Selecting among crystals of space group P4mm that contain carbon by degree of spin polarisation near the Fermi level

The search looks among 8 crystals of space group P4mm that contain carbon for one with a degree of spin polarisation near the Fermi level of 68.1 %, within 2.0 %. Candidates are calculated one by one with PBEsol in VASP 6.6.1. The following values of volume per atom come from earlier calculations on the candidates.

\begin{tabular}{lr}
\hline
candidate & volume per atom (Å³) \\
\hline
Na2Mn2CS & 17.81 \\
Mg2Fe3Co3C2 & 10.57 \\
Li2Cr2CS & 11.70 \\
Cd2Fe3Co3C2 & 10.99 \\
ScFeBC & 10.59 \\
Zn2Fe3Co3C2 & 10.19 \\
SmB5C & 9.48 \\
ScMnBC & 10.66 \\
\hline
\end{tabular}

Among crystals of space group P4mm that contain carbon, a larger volume per atom has mostly gone with a lower degree of spin polarisation near the Fermi level in earlier results. The search uses this to pick the next candidate.

For SmB5C, the first candidate, the degree of spin polarisation near the Fermi level comes out as 91.4 %.

The result exceeds the target. Cd2Fe3Co3C2, whose volume per atom is larger at 10.99 Å³, follows and gives 61.5 %.

A straight line through the last two results puts the target at a volume per atom of about 10.66 Å³. ScMnBC comes nearest among those left, at 10.66 Å³, and gives 14.7 %.

Contrary to the rule, ScMnBC leads away from the target. The volume per atom alone does not decide the outcome, and the search continues. Since the value is below the target, Mg2Fe3Co3C2 is chosen for its smaller volume per atom of 10.57 Å³. Its result is 68.3 %.

The search ends with this crystal, which meets the target of 68.1 % after four runs.